Selecting a crystal by mean nearest-neighbour distance from crystals that contain oxygen

The task is to find, among 11 crystals that contain oxygen, one with a mean nearest-neighbour distance of 2.0311 Å within 0.0100 Å. Candidates are calculated one by one with PET-OMat-S+D3(BJ) in UPET.

For each candidate, the mean atomic mass is already available:

| candidate | structure | mean atomic mass (u) |
|---|---|---|
| LaFe2BiO6 | R3 | 55.6 |
| AlInCu2O4 | R-3m | 41.6 |
| YTaO4 | P2_1 | 55.6 |
| Zn2CdO3 | P3m1 | 48.5 |
| Cs2BiPO4 | C2 | 71.2 |
| SrLaGaO4 | I4mm | 51.5 |
| BaSrZr2O6 | P4/mmm | 50.3 |
| WMoO4 | Cm | 57.3 |
| LaAlO3 | I4/mcm | 42.8 |
| HfO2 | rutile | 70.2 |
| GeO2 | Pccn | 34.9 |

The search is guided by a trend seen in earlier results for crystals that contain oxygen: where the mean atomic mass is higher, the mean nearest-neighbour distance is mostly larger as well. The search starts with WMoO4, which gives 2.0461 Å. Too high, so the search moves to a lower mean atomic mass. The choice is LaFe2BiO6, with 55.6 u, which gives 2.0755 Å. The rule of thumb fails for LaFe2BiO6, whose result moved away from the target. The mean atomic mass does not settle the matter alone. To lower the result, a crystal with a lower mean atomic mass is taken: SrLaGaO4 (51.5 u). Its result is 2.1134 Å. Against the rule of thumb, SrLaGaO4 moved the result away from the target. The mean atomic mass alone does not decide the outcome. To lower the result, a crystal with a lower mean atomic mass is taken: LaAlO3 (42.8 u). Its result is 2.0288 Å. This crystal meets the target of 2.0311 Å within the tolerance and is the one that was looked for.